**Crystals of space group P6/mmm: screening by longitudinal speed of sound**

Which of 13 crystals of space group P6/mmm has a longitudinal speed of sound of 7.070 km/s, within 0.200 km/s? To answer this, the longitudinal speed of sound is computed for each candidate in turn, with r2SCAN in the unnamed code. The table below lists each candidate together with its mean atomic mass, which is already known.

| candidate | mean atomic mass (u) |
|---|---|
| HfNbB4 | 52.4 |
| HfB2 | 66.7 |
| MgCu2 | 50.5 |
| CaCu5 | 59.6 |
| Ti | 47.9 |
| CdRe3Ge2 | 136.0 |
| CoSn | 88.8 |
| IrSn | 155.5 |
| MoB2 | 39.2 |
| ZrNbB4 | 37.9 |
| TaB2 | 67.5 |
| TiNbB4 | 30.7 |
| Sc | 45.0 |

Among crystals of space group P6/mmm, earlier calculations indicate that those with a higher mean atomic mass generally have a lower longitudinal speed of sound, and the selection was made on this basis.

Starting with MoB2, the calculated value is 8.560 km/s. This result is too high, so a crystal with a higher mean atomic mass is taken next: TaB2, with 67.5 u. It gives 6.950 km/s. Its value lies within the tolerance, and it is thus the crystal sought.